# Finding a given minimum optical phonon frequency among crystals that contain gallium

The target is a minimum optical phonon frequency of 53.96 cm⁻¹, within 0.90 cm⁻¹, among 9 crystals that contain gallium. Each candidate's minimum optical phonon frequency is calculated in turn with PET-MAD-S 1.6 in UPET.

Previous calculations provide the bulk modulus for all candidates, as follows:

```
candidate	structure	bulk modulus (GPa)
Ga2Pd	I4/mcm	103.15
GaIn7As4P4	Pmm2	61.03
Lu4AlGaIn4N10	Pm	194.80
AlGa2SbAs2	Imm2	60.01
AlGaWO6	P-42_1m	222.39
GaIn3Sb4	R3m	44.08
AlGaBP3	Imm2	101.24
La2Ga3Ir2Sb3	Cm	85.25
Al2Ga2InP5	Imm2	76.14
```

In earlier results for crystals that contain gallium, the minimum optical phonon frequency was mostly higher where the bulk modulus was higher. I took this as the guide for the search.

Al2Ga2InP5 comes first. The calculation gives 65.03 cm⁻¹.

That is too high, so the next candidate has a lower bulk modulus: GaIn3Sb4, at 44.08 GPa. It gives 19.75 cm⁻¹.

A linear estimate through the last two results puts the bulk modulus at about 68.30 GPa. The nearest remaining crystal, GaIn7As4P4 at 61.03 GPa, gives 54.15 cm⁻¹.

So this crystal is the one that was wanted, and no further candidates need to be checked.